Among 11 crystals of two elements, the one with a minimum direct gap of 3.6 eV, within 0.1 eV, is sought. Candidates are calculated one after another with HSEsol, using VASP 6.6.1. The structures used here had been relaxed previously with a separate method, r2SCAN+D3(BJ).

The table below lists each candidate together with its mean atomic mass, which is already known.

```
candidate          mean atomic mass (u)
RuO4 (C2/c)                          33
MoSe2 (P6_3/mmc)                     85
GaSe (C2/m)                          74
ZrSe2 (P4_2/nmc)                     83
V2O5 (Pmmn)                          26
Sb2S3 (R-3m)                         68
ZrSe2 (CdI2 type)                    83
SiP (R-3m)                           30
InSe (R3m)                           97
V2O5 (P2_1/m)                        26
ZrS2 (CdI2 type)                     52
```

Among crystals of two elements, earlier calculations indicate that those with a higher mean atomic mass generally have a smaller minimum direct gap, and the selection was made on this basis.

For the first candidate, Sb2S3, the minimum direct gap comes out as 0.7 eV. The value falls short of the target. The next candidate therefore has a lower mean atomic mass: V2O5 (Pmmn), at 26 u, which gives 3.6 eV. Its value lies within the tolerance, and it is thus the crystal sought.